This search asks which pressure gives NbSnPb2O6 (P4/mmm) a lattice parameter a of 3.969 Å, to within 0.005 Å. Each step is an LDA calculation in VASP 6.6.1. Each candidate setting must come from this list: 0, 5, 10 and 15 GPa.

A first calculation at 0 GPa yields 4.043 Å.

The value so far is too high. Since pressure usually shortens the lattice parameters, the next run moves to 10 GPa, which gives 3.970 Å. This one is within the tolerance, and the search finishes.